Here we search among 10 films with (110) faces for a crystal with an electron affinity of 2.0 eV, give or take 0.1 eV. Each candidate is calculated separately with WC in SIESTA.

We can draw on earlier calculations here, since they give the mean nearest-neighbour distance of every candidate. The table that follows summarizes them.

<table>
<tr><th>candidate</th><th>crystal structure</th><th>film</th><th>mean nearest-neighbour distance (Å)</th></tr>
<tr><td>K2IBr(110)</td><td>P4/mmm</td><td>5.9 Å</td><td>3.365</td></tr>
<tr><td>BaPbTe2(110)</td><td>–</td><td>10 Å, Pb at the surface</td><td>3.216</td></tr>
<tr><td>SnS(110)</td><td>Pnma</td><td>3.8 Å</td><td>2.654</td></tr>
<tr><td>NbBO4(110)</td><td>I4_1/amd</td><td>8.7 Å</td><td>1.575</td></tr>
<tr><td>YVO4(110)</td><td>I4_1/amd</td><td>10.1 Å</td><td>1.804</td></tr>
<tr><td>SrTe(110)</td><td>rock salt</td><td>9.5 Å</td><td>3.205</td></tr>
<tr><td>BaSrTe2(110)</td><td>–</td><td>10 Å, Sr at the surface</td><td>3.272</td></tr>
<tr><td>BaCdTe2(110)</td><td>–</td><td>10 Å, Cd at the surface</td><td>3.077</td></tr>
<tr><td>CuInS2(110)</td><td>I-42d</td><td>7.9 Å</td><td>2.306</td></tr>
<tr><td>CdS(110)</td><td>zinc blende</td><td>4.1 Å</td><td>2.458</td></tr>
</table>

To choose among the candidates, we rely on earlier results for films with (110) faces. In those, a larger mean nearest-neighbour distance has mostly been accompanied by a smaller electron affinity.

To get started, we calculate BaPbTe2(110) and obtain 4.5 eV. This is too high, so we next try a crystal with a larger mean nearest-neighbour distance: K2IBr(110), whose mean nearest-neighbour distance is 3.365 Å. It gives 1.2 eV. Estimate by straight line: mean nearest-neighbour distance ≈ 3.329 Å. Next BaSrTe2(110) (3.272 Å): 2.0 eV. Since this result falls within the tolerance, we have found the crystal that matches 2.0 eV, after three runs.